Tuning the volume per atom of Rb4GeS4 (P-43m) by biaxial strain in the (001) plane

For Rb4GeS4 (P-43m), the biaxial strain in the (001) plane is varied until the volume per atom is within 0.1 Å³ of 30.1 Å³. The runs use PBEsol in VASP 6.6.1. Results can be obtained for -4.5, -3, -1.5 and 0 %, and for no setting in between or beyond.

The first run, at 0 %, gives 31.4 Å³.

The next run uses -3 % and gives 30.1 Å³. It was chosen because the value so far is too high and stretching a crystal usually gives it more volume. With this result the target of 30.1 Å³ is met within the tolerance, after two runs in total.